The aim is to find the biaxial strain in the (100) plane at which BSbN2 (C2/m) has a mean nearest-neighbour distance of 1.613 Å, to within 0.001 Å. Each trial setting is calculated with rVV10 using the unnamed code. Runs are available at -2.4, -1.2, 0, +1.2 and +2.4 % and at no other settings.

A first calculation at −1.2 % returns 1.618 Å. The value obtained so far is too high. Since stretching a crystal usually moves its atoms apart, the next run uses −2.4 %, which gives 1.611 Å. The target of 1.613 Å is bracketed by the results of the adjacent settings −2.4 % and −1.2 %, and neither result lies within the tolerance. This ends the search without a match. The best available is −2.4 %, with 1.611 Å, while a straight line between the two results gives about −2.1 % as the setting that would reach the target.